At which share of Pb replaced by Si does the formation energy of YAgPb (P-62m) reach −0.629 eV/atom, within 0.010 eV/atom? Calculations with PBE in Quantum ESPRESSO 7.5 answer this. Settings other than 0, 33.3, 66.7 and 100 % are not available.

At 33.3 %, the first result is −0.449 eV/atom.

Since the result is too high and the direction is not yet known, a second run at 100 % follows, giving −0.624 eV/atom.

This meets the target within the tolerance, and no further runs are needed.